## Finding the pressure at which Rb2S (antifluorite) reaches a target minimum optical phonon frequency

The pressure is sought at which the minimum optical phonon frequency of Rb2S (antifluorite) reaches 101 cm⁻¹, within 2 cm⁻¹. This is answered by calculations with PBEsol in Quantum ESPRESSO. Available settings: 0, 2, 4, 6 and 8 GPa. No other settings can be run.

First, 0 GPa is tried. It gives 82 cm⁻¹. Too low a value was returned by the first run. That run had been made at an extreme setting. For this reason the remaining candidates all lie on one side, and 2 GPa is taken next. The result is 93 cm⁻¹. The last two runs are joined by a straight line. It meets the target at about 3.5 GPa. At 4 GPa, the nearest setting, 102 cm⁻¹ is found. With this, the tolerance is met after three runs. No further runs are made.